Screening films that contain antimony by ionisation energy

Of 9 films that contain antimony, I want the one whose ionisation energy is 5.29 eV, within 0.02 eV. Calculations with HSE06 in the unnamed plane-wave code are done for one candidate at a time. The crystal structures had been relaxed with PBEsol before these calculations.

For each candidate, the table below lists the band gap from earlier calculations.

```
candidate          crystal structure                     film  band gap (eV)
AlGaInSb3(100)                  Imm2                    8.9 Å          1.220
ScGe2SbTe5(010)                   Cm                   11.9 Å          1.168
HfTiCo2Sb2(11-20)                R3m                    8.4 Å          0.755
Al2GaSb3(11-20)                 P3m1                   10.9 Å          0.987
Al2SbP(11-20)                    R3m                   14.4 Å          0.859
Ga3InSb2AsP(010)                  Cm                   10.5 Å          1.240
AlInSbAs(11-20)                 P3m1                    8.6 Å          1.830
Al4SbAs3(10-10)                    –  14 Å, Sb at the surface          1.200
AlGa2SbAs2(11-20)               P3m1                    8.2 Å          1.393
```

For films that contain antimony, earlier results suggest that a larger band gap mostly goes with a higher ionisation energy, and the choice of candidates follows this.

First candidate: AlInSbAs(11-20), with an ionisation energy of 5.43 eV.

The result is above the target. I turn to a crystal with a smaller band gap, AlGa2SbAs2(11-20) (1.393 eV), which gives 5.29 eV.

That matches the target of 5.29 eV, and the search stops after two runs.